At which share of Al replaced by Ga does the volume per atom of LiAlS2 (P-4m2) reach 18.345 Å³, within 0.010 Å³? PBE+D3(BJ) calculations in VASP 6.6.1 answer this. No setting other than 0, 33.3, 66.7 and 100 % can be run.

Starting at 33.3 %, the value is 18.448 Å³.
One run cannot show the direction for a value above the target. A run at 66.7 % is added and gives 18.547 Å³.
Wrong direction. The run at 0 %, on the other side, gives 18.343 Å³.
The value falls within the tolerance, and no further runs are needed.